**Solving for pressure: the density of ZnSe (zinc blende)**

We look for the pressure that brings the density of ZnSe (zinc blende) to 5.255 g/cm³ within 0.020 g/cm³, using PET-OMat-S in UPET 0.3.1. Runs are possible at 0, 1, 2 and 4 GPa, and at no other setting.

We begin with 0 GPa. The result is 5.070 g/cm³. We know that pressure raises the density. With the current value too low, this points to 2 GPa, which yields 5.242 g/cm³. That is close enough to the target 5.255 g/cm³, and the search ends. It takes two runs in total.